Search among crystals of space group Pbca for a crystal with a given lattice parameter a

This search looked for a crystal among 9 crystals of space group Pbca whose lattice parameter a was 5.505 Å to within 0.050 Å. Each candidate was calculated separately with PET-MAD-S 1.6 in UPET.

Each candidate is listed below with its mean atomic mass, which was known before the search.

| candidate | mean atomic mass (u) |
|---|---|
| In2O3 | 55.5 |
| AuSn2 | 144.8 |
| PdSe2 | 88.1 |
| SiO2 | 20.0 |
| HfO2 | 70.2 |
| ZnAs | 70.2 |
| CdP | 71.7 |
| GeO2 | 34.9 |
| SnO2 | 50.2 |

For crystals of space group Pbca, earlier results indicated that lattice parameter a mostly rose with mean atomic mass, with a higher mean atomic mass giving a larger lattice parameter a. Candidates were chosen accordingly. The first candidate was PdSe2, with a lattice parameter a of 6.276 Å. Being too high, the value called for a crystal with a lower mean atomic mass. SnO2, at 50.2 u, was chosen and gave 5.477 Å. The tolerance was met with this crystal, and the search ended.